We search for the pressure at which the change in volume per atom of Ge2TeSe (P4/mmm) reaches -2.478 % within 0.100 %, using r2SCAN calculations in GPAW. The available settings are limited to 0.5, 1, 1.5 and 2 GPa.

The search begins at 2 GPa, which gives -3.205 %. Because the first run already sits at the end of the available range and its result is too low, the search continues on the one remaining side with 1.5 GPa, which yields -2.455 %. This value is within the tolerance, which ends the search.